# Screening single layers for a desired effective hole mass

Among 13 single layers, one with an effective hole mass of 0.66 mₑ within 0.10 mₑ is sought. Candidates are calculated one after the other with r2SCAN using VASP 6.6.1. The band gap of each candidate is known from earlier calculations and is listed in the following table.

```
candidate,band gap (eV)
ZnSiCl6,4.41
Sc3BiTe3Se3,1.40
ScGeBiS4,1.48
ZnSn3O4,2.94
PbSb2Te4,0.99
WMoTe2Se2,1.36
ZrHf3SeS7,1.41
PdPtSe2S2,1.51
Zn3SiPb2Cl18,1.85
Al4Te2SeS,1.73
Zr3Se2S4,1.30
PbBr2,3.19
CdSnBi4Te8,0.39
```

Earlier results for single layers show that those with a larger band gap mostly also have a larger effective hole mass. This tendency guides the choice of candidates here.

For Zn3SiPb2Cl18, the first crystal considered, the effective hole mass comes out as 3.52 mₑ. Since the result exceeds the target, the next candidate is chosen with a smaller band gap. This is PbSb2Te4, with a band gap of 0.99 eV, and its calculation yields 0.28 mₑ. The straight line defined by the last two results reaches the target at a band gap of approximately 1.09 eV. The next calculation is therefore made for Zr3Se2S4, whose band gap of 1.30 eV is closest, and gives 0.27 mₑ. Against the expected tendency, Zr3Se2S4 takes the value further from the target. Evidently, the band gap does not determine the outcome on its own. To raise the result, a candidate with a larger band gap is selected, namely PdPtSe2S2 (1.51 eV). It yields 0.87 mₑ. The result is above the target, which points to a crystal with a smaller band gap. For WMoTe2Se2, with a band gap of 1.36 eV, the value obtained is 0.61 mₑ. The deviation from the target lies within the tolerance. This crystal is accordingly the one sought, found after five runs.